To find a crystal among 11 crystals of two elements whose band gap equals 2.62 eV within 0.10 eV, we calculated the band gap candidate by candidate using r2SCAN+SOC in the unnamed plane-wave code. For all candidates, the mean atomic mass is available in advance and is summarized below.

```
candidate	mean atomic mass (u)
Ta3N5 (Cmcm)	76.6
TlF (Pbcm)	111.7
ZrS2 (CdI2 type)	51.8
K2Te (antifluorite)	68.6
Na2Te (antifluorite)	57.9
WS2 (P6_3/mmc)	82.7
CoSb3 (skutterudite)	106.1
Li2Te (antifluorite)	47.2
NiBr2 (R-3m)	72.8
Sb2Te3 (tetradymite)	125.3
AuZn (CsCl type)	131.2
```

Earlier results for crystals of two elements show that those with a higher mean atomic mass mostly have a smaller band gap, and this trend guided the choice among the candidates.

1. The initial calculation, for AuZn, gives 0.00 eV.
2. This is below the target, so we turned to a crystal with a lower mean atomic mass, namely Na2Te (57.9 u), which gives 2.44 eV.
3. A straight line through the last two results puts the target at a mean atomic mass of about 52.5 u. Of the candidates left, ZrS2 comes nearest, with 51.8 u. It gives 1.36 eV.
4. The result for ZrS2 did not follow the expected trend and moved away from the target, a reminder that the mean atomic mass is not all that matters. The search went on from there. As the value lies below the target, the search continued with Li2Te, which has a lower mean atomic mass of 47.2 u and gives 2.68 eV.

This crystal is therefore the one sought, and the search ended after four runs.